# Search among crystals of space group P3m1 that contain carbon for a crystal with a prescribed elastic constant C12

The question addressed was which of 15 crystals of space group P3m1 that contain carbon attains an elastic constant C12 of 87.43 GPa, within 4.00 GPa. The elastic constant C12 was calculated successively for single candidates, using PET-MAD-S 1.6 with UPET 0.3.1. From earlier calculations, the following values of formation energy are available for the candidates.

<table>
<tr><th>candidate</th><th>formation energy (eV/atom)</th></tr>
<tr><td>Si4SnC3</td><td>0.349</td></tr>
<tr><td>PbC5</td><td>1.422</td></tr>
<tr><td>Si7PbC8</td><td>0.013</td></tr>
<tr><td>TaNbC</td><td>-0.674</td></tr>
<tr><td>HfNbCN</td><td>-1.254</td></tr>
<tr><td>NbWSiC</td><td>-0.287</td></tr>
<tr><td>In2CS</td><td>0.087</td></tr>
<tr><td>Si5Ge6C</td><td>0.242</td></tr>
<tr><td>Ru2Mo2P3C</td><td>-0.220</td></tr>
<tr><td>Hf2GeSnC2</td><td>0.078</td></tr>
<tr><td>GeSn3C2</td><td>0.696</td></tr>
<tr><td>HfWC</td><td>-0.487</td></tr>
<tr><td>Si4SnPbC4</td><td>0.282</td></tr>
<tr><td>HfTiCN</td><td>-1.362</td></tr>
<tr><td>Zr2TaSi3C6</td><td>-0.164</td></tr>
</table>

For crystals of space group P3m1 that contain carbon, it was found earlier that the elastic constant C12 is mostly lower where the formation energy is higher. This trend is used in selecting candidates. A first calculation for NbWSiC gave 143.88 GPa. The value exceeds the target. Accordingly, Si4SnC3, whose formation energy is higher at 0.349 eV/atom, was calculated next and yielded 87.92 GPa. This crystal meets the tolerance and is recorded as the result of the search, which required two runs.